Finding a crystal with a set net spin moment per atom among films with (11-20) faces

Using r2SCAN in the unnamed code, we calculate the net spin moment per atom of 10 films with (11-20) faces one by one until a value of 0.405 μB, within 0.010 μB, turns up. The table below lists the density of states near the Fermi level for each candidate, taken from earlier calculations.

| candidate | crystal structure | film | DOS within 0.2 eV of the Fermi level (states/eV per atom) |
|---|---|---|---|
| NbVC2(11-20) | P-6m2 | 5.9 Å | 0.5 |
| Ti3Al3Cu3Ir(11-20) | – | 8 Å, Ti at the surface | 0.6 |
| Ba3Ni3Cl4F14(11-20) | – | 11 Å, Cl at the surface | 0.2 |
| Ni4PdPt2(11-20) | R3m | 4.0 Å | 0.8 |
| Ti3V10Cr2C10(11-20) | – | 7 Å, Cr at the surface | 0.5 |
| La2CoCuO6(11-20) | R-3 | 5.5 Å | 0.2 |
| Ti3V10Mo2C10(11-20) | – | 7 Å, Mo at the surface | 0.5 |
| Zr3VW2C6(11-20) | – | 9 Å, V at the surface | 0.3 |
| Ba3Ni3Br4F14(11-20) | – | 11 Å, Br at the surface | 0.3 |
| Zr2Ti3V10C10(11-20) | – | 7 Å, Zr at the surface | 0.4 |

For films with (11-20) faces, earlier results show that the net spin moment per atom is mostly larger where the density of states near the Fermi level is higher. We let this guide the search.

1. Candidate one: Ba3Ni3Cl4F14(11-20). Result: 0.119 μB.
2. That's too low, so next is a crystal with a higher density of states near the Fermi level: Ti3V10Cr2C10(11-20), at 0.5 states/eV per atom. It gives 0.412 μB.

This is the crystal we were looking for, so the search ends here.